The aim was to find which of 13 crystals that contain zinc has a minimum direct gap of 3.83 eV, within 0.20 eV. Candidates were calculated one after another using PBE0@PBE in GPAW. All structures were first relaxed with PBEsol, a method other than the one used here.

The following table lists the mean atomic mass, which is known for every candidate.

| candidate | structure | mean atomic mass (u) |
|---|---|---|
| ZnCdSe2 | Cm | 84 |
| ZnSe | P6_3mc | 72 |
| MgZnTe2 | Cm | 86 |
| MgZnAl3GaO8 | R3m | 26 |
| Sr2ZnMoO6 | Fm-3m | 43 |
| ZnSnO3 | R3c | 46 |
| Mg3ZnO4 | C2/m | 25 |
| MgZnCd2O4 | Amm2 | 47 |
| Zn4TeSe2S | Pmm2 | 72 |
| MgZn2CdS4 | Pm | 49 |
| ZnCd2Te3 | Cmc2_1 | 112 |
| ZnSe2 | Pa-3 | 74 |
| ZnCdSe2 | P3m1 | 84 |

The search is guided by a trend seen in earlier results for crystals that contain zinc. In these, a higher mean atomic mass is mostly accompanied by a smaller minimum direct gap. The first calculation, for MgZnTe2, gave 3.11 eV. To raise the result, the next candidate needed a lower mean atomic mass. ZnSe, with 72 u, gave 3.12 eV. The value was too low. The next candidate, MgZn2CdS4, has a lower mean atomic mass of 49 u, and it gave 3.87 eV. It is therefore the crystal that was looked for. The search required three runs.